**The strain along [1-100] under uniaxial stress that gives Zn3CdSe3S (R3m) a chosen mean nearest-neighbour distance**

At which strain along [1-100] under uniaxial stress does the mean nearest-neighbour distance of Zn3CdSe3S (R3m) reach 2.393 Å? A deviation of 0.001 Å is allowed. The runs use LDA in CP2K. The settings at which a calculation may be performed are restricted to -2, -1, 0, +1 and +2 %.

A first calculation at 0 % gives 2.388 Å.

So far the result was too low. It is known that stretching a crystal usually moves its atoms apart. That pointed to +2 % as the next setting. The run gave 2.393 Å. This is within the tolerance. The search ends here.